The question addressed here is at which biaxial strain in the (0001) plane the density of GeSn2Te2Se (P-3m1) reaches 6.50 g/cm³, within 0.01 g/cm³. It is answered by PET-OMAD-S calculations in UPET. The available runs are restricted to -1.6, -0.8, 0, +0.8 and +1.6 %, and no intermediate settings can be computed.

Starting at 0 %, the calculation returns 6.46 g/cm³. The current value is too low. It is known that stretching a crystal usually lowers its density. The search therefore moves to -1.6 %, which yields 6.55 g/cm³. A linear estimate from the last two runs gives about -0.71 %. Since -0.8 % is the nearest available setting, it is used next, yielding 6.50 g/cm³. This value meets the target of 6.50 g/cm³ within the tolerance, and no further run is needed.